### Lattice parameter a of SrBiSbO6 (P312) as a function of pressure

The question is at which pressure the lattice parameter a of SrBiSbO6 (P312) comes to 5.374 Å to within 0.007 Å. It is answered by calculations with PET-OMat-S in UPET. The available settings are limited to 0, 5, 10, 15 and 20 GPa, and each run uses one of these.

An initial run at 0 GPa returns 5.508 Å. At this stage the result is too high, and pressure usually shortens the lattice parameters. Setting 10 GPa is therefore run next. It gives 5.422 Å. The last two runs, joined by a straight line, place the target at about 15.6 GPa. At 15 GPa, the nearest setting available, the result is 5.395 Å. On a linear estimate the target lies at about 18.9 GPa. Of the settings available, 20 GPa is nearest. It gives 5.374 Å. The value is within the tolerance, which ends the search after four runs.